The goal is to find the pressure that brings the volume per atom of InBr (Cmcm) to 27.305 Å³, with a tolerance of 0.300 Å³. Each run is a PET-MAD-S 1.6 calculation in UPET 0.3.1. The settings you can choose from are 0, 1.5, 3 and 4.5 GPa, and nothing in between can be run.

The calculation at 0 GPa comes out at 32.452 Å³. So far the value is too high. Since pressure lowers the volume per atom, the next run uses 3 GPa, which gives 28.510 Å³.

A linear estimate based on the last two runs points to about 3.9 GPa. We take the nearest available setting, 4.5 GPa, which gives 27.352 Å³. This lies within the tolerance of the target, so no further runs are needed.